## Which share of Li replaced by Na gives LiH2ClO (Cmcm) the required band gap

We search for the share of Li replaced by Na that brings the band gap of LiH2ClO (Cmcm) to 5.74 eV within 0.02 eV, using r2SCAN in the unnamed code. The available runs cover 0, 25, 50, 75 and 100 % and no settings in between.

We start at 50 % and obtain 5.91 eV.

That lies above the target. One run cannot show which way to move, so the next run goes to 25 % and gives 5.98 eV.

That moves away from the target, so we switch to 100 % on the other side and get 5.75 eV.

That meets the target of 5.74 eV within the tolerance, and the search stops.